Setting the pressure for a target lattice parameter a in KNaZn2F6 (Fm-3m)

We look for the pressure that gives KNaZn2F6 (Fm-3m) a lattice parameter a of 7.9427 Å, within 0.0200 Å, using PET-OMAD-S calculations in UPET. The available runs cover 0, 3, 6, 9 and 12 GPa and nothing in between.

The search opens at 0 GPa, where the result is 8.0482 Å.

The value so far is too high. Since pressure usually shortens the lattice parameters, the next setting to try is 6 GPa, which gives 7.8763 Å.

The last two results, joined by a straight line, suggest about 3.7 GPa. At 3 GPa, the nearest setting on offer, the value is 7.9557 Å.

This lies close enough to the target to end the search.